### Screening films that contain silver for a chosen electron affinity

Aim of this series: pick out, from 11 films that contain silver, a crystal with an electron affinity of 4.30 eV within 0.05 eV, calculating one candidate at a time with PBEsol in GPAW 26.7.0. Values of band gap from earlier calculations, one per candidate:

| candidate | crystal structure | film | band gap (eV) |
|---|---|---|---|
| AlGaAg2As2I2(100) | C2 | 9.2 Å | 0.58 |
| Ag2GeTeS2(010) | Imm2 | 5.9 Å | 0.39 |
| TaNbAg2O6(11-20) | R-3 | 5.5 Å | 2.25 |
| NaAgCl2(001) | – | 11 Å, Na at the surface | 1.65 |
| AgBiSCl2(100) | Cmcm | 4.0 Å | 2.04 |
| LiAgCl2(10-10) | R-3m | 4.3 Å | 1.46 |
| AgBiO2(010) | C2/m | 8.8 Å | 1.17 |
| K2AgF3(110) | – | 11 Å, Ag at the surface | 1.94 |
| AgP2(001) | P2_1/c | 14.2 Å | 0.22 |
| Ag2Te(010) | P2_1/c | 6.6 Å | 0.47 |
| AgSbTe2(11-20) | R-3m | 4.3 Å | 0.64 |

Previous results for films that contain silver had shown that the electron affinity was mostly smaller where the band gap was larger. This was used to pick candidates.

Run 1 was on AgSbTe2(11-20). The electron affinity came to 3.64 eV. Result too low. Moved to a smaller band gap with AgP2(001) (0.22 eV): 5.00 eV. The last two results, joined by a straight line, placed the target near a band gap of 0.44 eV. The nearest candidate left, Ag2Te(010) at 0.47 eV, was run next and gave 4.38 eV. Linear estimate from the last two results: target at a band gap of about 0.50 eV. Closest remaining candidate was AlGaAg2As2I2(100) (0.58 eV). Result: 4.29 eV. The run on AlGaAg2As2I2(100) gave 4.29 eV, which met the target of 4.30 eV. Search complete after four runs.